Which of 9 sheets that contain sulfur attains an energy above the bulk of 0.666 J/m², within a tolerance of 0.010 J/m²? Candidates are calculated in turn, at the PBE+D3(BJ) level in Quantum ESPRESSO. The layer spacing of every candidate is already known from previous calculations. The values are as follows.

| candidate | form | layer spacing (Å) |
|---|---|---|
| GeS2 | 2 layers | 5.449 |
| Bi2S2O | 2 layers | 13.874 |
| Sb2TeSeS | 3 layers | 9.442 |
| CaBiS2F | 2 layers | 13.749 |
| GeSeS | 3 layers | 5.846 |
| GaInSeS | 2 layers | 8.044 |
| Bi2Se2S | 2 layers | 9.413 |
| GeSn3S8 | 2 layers | 5.806 |
| SnS2 | 2 layers | 5.838 |

Among sheets that contain sulfur, a larger layer spacing has generally gone together with a higher energy above the bulk in earlier results. The search makes use of this. The first candidate is Sb2TeSeS, whose energy above the bulk comes out at 0.444 J/m². The value lies below the target, and Bi2S2O, whose layer spacing of 13.874 Å is larger, is tried next. The result is 0.715 J/m². The two most recent results, taken as lying on a straight line, indicate a layer spacing of approximately 13.073 Å. CaBiS2F, with 13.749 Å, is closest to this and yields 0.673 J/m². The target of 0.666 J/m² is matched to within the tolerance, and the search among the crystals stops here.